### Share of Se replaced by S as a control on the volume per atom of LiIn2BiSe2 (I-4m2)

We search for the share of Se replaced by S that brings the volume per atom of LiIn2BiSe2 (I-4m2) to 26.7 Å³ within 0.1 Å³, using PBEsol in the unnamed plane-wave code. Runs are available at 0, 25, 50, 75 and 100 % and at no other setting.

The search begins at 25 %, which gives 28.7 Å³. The result is too high. One point does not fix the direction, so we test 75 %, which yields 27.3 Å³.

A straight line through the last two runs reaches the target at about 96 %. The nearest available setting, 100 %, gives 26.6 Å³. With this the search reaches 26.7 Å³ within the tolerance and stops.